**Finding a crystal of a chosen band gap among crystals that contain niobium**

Target: a band gap of 1.1 eV, within 0.1 eV, among 10 crystals that contain niobium. Each candidate is calculated in turn with PBEsol in SIESTA. Structures were relaxed beforehand with r2SCAN, not with the method used here. Listed below is the mean atomic mass of each candidate, known beforehand.

```
candidate          mean atomic mass (u)
TaNb2N3 (Amm2)                       68
Nb3Si (Pm-3n)                        77
CsKNb2O6 (P4/mmm)                    45
ZrNbCu2 (Amm2)                       78
NaLiNb2Se6 (Amm2)                    69
K2TaNbO6 (Pmm2)                      45
YNbO4 (Cmmm)                         41
Nb3C2 (P6_3/mmc)                     61
TaNb3PN3 (Pm)                        67
NbCuO3 (C2/m)                        41
```

Among crystals that contain niobium, a higher mean atomic mass has mostly gone with a smaller band gap in earlier results. The choice is guided by this.

First candidate: Nb3C2. Result: 0.0 eV. To bring the result up, NbCuO3 is calculated next, with a lower mean atomic mass of 41 u. It gives 1.1 eV. The target of 1.1 eV is met by this crystal. The search is complete after two runs.